**Volume per atom of LiAgSe3C (Cc) as a function of pressure**

We search for the pressure that brings the volume per atom of LiAgSe3C (Cc) to 18.026 Å³. The tolerance is 0.100 Å³. All runs use PBEsol in GPAW. We can run at 0, 1.5, 3 and 6 GPa. No other settings are possible.

At 0 GPa, the first run yields 20.601 Å³. The value so far is too high. We know that pressure lowers the volume per atom. This points to 3 GPa as the next setting. It gives 19.043 Å³. A straight line through the two latest points suggests 5.0 GPa. Running at 6 GPa, as close as the settings allow, gives 17.994 Å³. This is within the tolerance of the target, 18.026 Å³. The search ends here, after three runs.